For WMoS4 (C2/m), the aim is an electron affinity of 3.90 eV, within 0.01 eV. The question is what number of layers gets there, and HSE06@PBE calculations in GPAW answer it. Structural relaxation was done beforehand, with PBE+D3(BJ). Runs are possible at 1, 2, 3 and 4 layers, and at no other settings.

The first run, at 3 layers, gives 3.87 eV. The value is below the target. With a single point the direction is unclear, so the next run is at 1 layer, giving 3.61 eV. Moving that way only made things worse. On the other side, at 4 layers, the value is 3.90 eV. With that, the target of 3.90 eV is met within the tolerance after three runs.